Crystals of space group R-3m that contain oxygen screened for a prescribed band gap

A band gap of 0.51 eV, within 0.10 eV, is the target of this search among 12 crystals of space group R-3m that contain oxygen. For each candidate, the band gap is obtained from a separate rSCAN calculation in VASP 6.6.1. The crystal structures used here had been relaxed beforehand with PBEsol. Known values of the mean atomic mass for the candidates are collected in the table below.

| candidate | mean atomic mass (u) |
|---|---|
| CsTe2O6 | 53.79 |
| Zr3HfO8 | 48.35 |
| AlCuO2 | 30.63 |
| ScNbO2 | 42.47 |
| Fe2CoNi3O8 | 33.91 |
| LiRhO2 | 35.46 |
| MgZnO2 | 30.42 |
| Zr3NbO8 | 41.21 |
| NiO | 37.35 |
| AlHgO2 | 64.89 |
| NaCrO2 | 26.75 |
| NbBiO2 | 83.47 |

Among crystals of space group R-3m that contain oxygen, earlier results show that the band gap is mostly smaller where the mean atomic mass is higher. The candidates are chosen with this in mind. The search starts with NiO, which gives 2.23 eV. This result is above the target, so a crystal with a higher mean atomic mass is taken next: CsTe2O6, whose mean atomic mass is 53.79 u. It gives 0.56 eV. This is within the tolerance around the target of 0.51 eV, so this crystal is the one sought. The search is ended after two runs.